Goal: find which of 9 crystals of three elements comes to a band gap of 1.26 eV, within 0.10 eV. I ran r2SCAN in the unnamed plane-wave code, one candidate after another.

Earlier calculations already give the formation energy for all candidates. Here they are:

```
candidate     structure  formation energy (eV/atom)
Hf4AlN3        P6_3/mmc                     -1.5416
Ca2Ni2O5         P4/mmm                     -1.9395
TaGeC2              R3m                      0.2633
TiFe2Sn         Heusler                     -0.0727
Ba4ClF7              Pm                     -3.9406
PtRhSi     half-Heusler                     -0.8663
Sn2Bi2O7          Fd-3m                     -1.6113
ZrSO             P4/nmm                     -2.7869
Sc3GaN4            Fmmm                     -1.6413
```

I chose the next candidate using a trend from earlier results for crystals of three elements: where the formation energy is higher, the band gap is mostly smaller.

I began with Hf4AlN3 and got 0.00 eV.

Below the target, so I went to a lower formation energy. Ca2Ni2O5 (-1.9395 eV/atom) gives 0.00 eV.

That is too low, so next is a crystal with a lower formation energy: ZrSO, with -2.7869 eV/atom. It gives 1.19 eV.

That is close enough to 1.26 eV, so the search ends with this crystal.